## Which share of Si replaced by In gives W3MoSi4Ge4 (I4mm) the lattice parameter a we want?

For W3MoSi4Ge4 (I4mm), the aim is a lattice parameter a of 4.6385 Å, within 0.0040 Å. The question is what share of Si replaced by In gets there, and r2SCAN calculations in the unnamed code answer it. The calculations can only be run at a fixed set of settings: 0, 5, 12.5 and 25 %.

The search opens at 12.5 %, with a result of 4.6500 Å. This lies above the target. A second run at 0 % is needed to find the direction, and it gives 4.6198 Å.

Drawing a straight line through the last two results points to roughly 7.7 %. The closest setting on offer, 5 %, yields 4.6310 Å. The search ends without a match. The settings 5 % and 12.5 % are neighbours, and the target of 4.6385 Å lies between their results, yet neither comes within the tolerance. The closer of the two is 5 %, with 4.6310 Å, and a straight line between the two results reaches the target at about 8.0 %.